A search among crystals of space group Cm that contain sulfur for a given band gap

The aim is to identify, among 12 crystals of space group Cm that contain sulfur, one with a band gap of 0.580 eV within 0.020 eV. The candidates are calculated one after the other with LDA in GPAW. All calculations were performed on structures that had been relaxed with r2SCAN beforehand.

The mean atomic mass of each candidate is already known and is listed in the table below.

| candidate | mean atomic mass (u) |
|---|---|
| Cd5HgSeS5 | 83.5 |
| Cd2TeS | 96.1 |
| Zn4Be2Cd3Hg3S12 | 66.8 |
| Sn2Sb2Te3S2 | 103.1 |
| Cu2HgSnSeS3 | 77.7 |
| In2Ge2Te4S | 101.9 |
| Zn2TeS | 72.6 |
| Ge2Sb2Te4S | 103.5 |
| Hg2TeS | 140.2 |
| ZnBeCdHgS4 | 64.5 |
| Ge3Sb2Te3S3 | 85.5 |
| Mg2TeS | 52.1 |

Earlier results for crystals of space group Cm that contain sulfur show that those with a higher mean atomic mass mostly have a smaller band gap. This is used to guide the choice of candidates. For the first candidate, Cu2HgSnSeS3, the calculation gives 0.000 eV. A crystal with a lower mean atomic mass is needed because the last value is too low. The choice falls on Mg2TeS (mean atomic mass 52.1 u), which gives 1.383 eV. If the last two results are joined by a straight line, the target corresponds to a mean atomic mass of about 67.0 u. Among the remaining crystals, Zn4Be2Cd3Hg3S12, at 66.8 u, lies nearest. It yields 0.567 eV. This crystal is therefore the one that was sought, and the search ends.